Here 14 crystals that contain lanthanum are searched for a formation energy of -1.9539 eV/atom, within 0.1000 eV/atom, with one candidate at a time calculated by PBE in VASP 6.6.1. The volume per atom of each candidate is known from earlier calculations and is listed below.

```
candidate,structure,volume per atom (Å³)
NaLaTi4Pb2O12,P-42m,12.17
Na2La2SeO3,Imm2,22.07
KSrLaTeO6,F-43m,15.47
LiLa2ZnTl2,P-6m2,26.78
LaMg2Ni6Cu3,P6_3/mmc,14.12
La2YTaO7,Cmmm,14.97
Li3La,Fm-3m,26.04
LaTa2AlO8,C2,13.51
La6Mg16CrCd6,Fm-3m,25.37
LaScTaNbO8,I-4,12.79
LaFe2As2,P3_221,18.59
Li3La,Cu3Au type,27.17
RbLaBi,I4/mmm,44.48
La2Cr2In,Pbam,25.24
```

Since earlier results for crystals that contain lanthanum show a larger volume per atom mostly going with a higher formation energy, the candidates are chosen accordingly.

Calculated first, LiLa2ZnTl2 gives -0.3217 eV/atom.

Next, because the value is too high, comes KSrLaTeO6, whose volume per atom of 15.47 Å³ is smaller. Its result is -1.9631 eV/atom.

Since this is within the tolerance of the target value, this crystal is the one that was looked for, found after two runs.